The aim was to find the strain along [0001] under uniaxial stress at which Ti2AlC (P6_3/mmc) has a uniaxial stress of −5.465 GPa, to within 0.500 GPa, using r2SCAN calculations in the unnamed code. The available runs are restricted to -2, -1, +1 and +2 %, and intermediate settings were not computed.

We started at −1 %, which gives −2.795 GPa. The value so far is too high, and since more stretching needs more tensile stress, the next run moved to −2 %, which gave −5.679 GPa. This lies within the tolerance around the target of −5.465 GPa, so the search ends after two runs.